The thickness of a film with (001) faces at which the minimum direct gap of TiCu4S4 (I-42m) attains 1.460 eV, within 0.007 eV, was located by means of PBE calculations in GPAW. Runs are available at 5.3, 10.7, 16 and 21.4 Å and at no other settings.

We began at 10.7 Å, which yielded 1.347 eV. The result lies below the target. To establish the trend, a second point was calculated at 5.3 Å, giving 1.158 eV. The value departed further from the target, so the search was reversed and a calculation at 21.4 Å gave 1.479 eV. Since the target falls between the values obtained at 10.7 Å and 21.4 Å, we chose 16 Å, which lies between them, and obtained 1.461 eV. With this value inside the tolerance, the search was concluded.